The task: find one of 10 crystals that contain aluminium whose minimum direct gap is 3.13 eV, within 0.10 eV. We calculate candidates one by one with PBEsol in CP2K.

Each candidate comes with a known mean atomic mass, listed below.

```
candidate          mean atomic mass (u)
Al2B3As5 (R3m)                    46.10
Al5InAs4P2 (Pmm2)                 50.95
Al4N3F3 (C2)                      20.69
VAlO4 (I-4m2)                     23.65
AlInAs2 (Pmn2_1)                  72.91
Al2AsP (R3m)                      39.96
YAlO3 (I4/mcm)                    32.78
Sc2AlInN4 (P2/m)                  35.97
Al2GaInO6 (R3)                    33.45
Sc2AlGaSe6 (R3)                   66.04
```

Earlier results for crystals that contain aluminium show that those with a higher mean atomic mass mostly have a smaller minimum direct gap. We use this to guide the choice.

The first candidate is Sc2AlGaSe6. Its minimum direct gap comes out as 1.18 eV. Below the target. Next comes Sc2AlInN4, with a lower mean atomic mass of 35.97 u. It gives 1.47 eV. We need a higher value, so we move to a lower mean atomic mass. Al4N3F3 has 20.69 u and gives 3.11 eV. This crystal fits the target of 3.13 eV. We end the search here.